Among 11 crystals of space group P4/mmm that contain tin, the one with an elastic constant C12 of 68.8 GPa, within 4.0 GPa, is sought. Candidates are calculated one after another with PET-OMat-S, using UPET. The mean nearest-neighbour distance of each candidate, known from earlier calculations, is listed in the following table.

```
candidate  mean nearest-neighbour distance (Å)
SrFe2SnO6                                2.102
ZnPt6Sn                                  2.793
NdSn2Pb                                  3.417
Zn4Ni5Sn                                 2.534
NaLaSn2S6                                2.718
HgSnTeS                                  2.834
CoCuSn4                                  2.724
Ti2SnBrN3                                2.237
SnPbSe2                                  3.072
InAg6Sn                                  3.000
Co6GeSnC2                                2.044
```

Previous results for crystals of space group P4/mmm that contain tin show mean nearest-neighbour distance and elastic constant C12 varying in opposite directions in most cases, those with a larger mean nearest-neighbour distance having a lower elastic constant C12. This was used to direct the search.

The search begins with NdSn2Pb, which gives 41.6 GPa. This result is too low, so a crystal with a smaller mean nearest-neighbour distance is taken next: InAg6Sn, with 3.000 Å. It gives 70.0 GPa. As the result lies within the tolerance, the search ended with this crystal.